Task: find the biaxial strain in the (110) plane that gave In4SbAs2P (P-42m) a volume per atom of 28.22 Å³, to within 0.07 Å³. The calculations were done with PBEsol in VASP. The available settings were -3, -2, -1 and 0 %, and no calculations were made between or beyond them.

A first run was made at 0 %. It gave 29.04 Å³.

The result so far was too high. Since stretching a crystal usually gives it more volume, the next run used -2 %, which gave 28.34 Å³.

The direction was right, though the step was too small. A run at -3 %, further along, gave 28.01 Å³.

No setting met the target. The results for -3 % and -2 %, two neighbouring settings, bracketed 28.22 Å³, but both lay outside the tolerance. The nearest was -2 % at 28.34 Å³, and linear interpolation between them put the target at roughly -2.4 %.